The target is an electron affinity of 3.57 eV for CdTe (wurtzite), within 0.02 eV. The corresponding thickness of a film with (11-20) faces is located by a sequence of HSE06@PBE calculations in GPAW. The crystal structures used here had previously been relaxed with PBEsol. Runs can be performed at 6.9, 9.2, 11.5 and 13.8 Å and at no other settings.

A first calculation at 6.9 Å gives 3.35 eV. The search began at an extreme of the available settings. The value obtained there was too low, which leaves only settings on one side. Of these, 9.2 Å is taken next and gives 3.47 eV.

The value moved towards the target but not far enough. Continuing in the same direction, the run at 11.5 Å gives 3.57 eV. The target, 3.57 eV, is thus reached within the tolerance after three runs.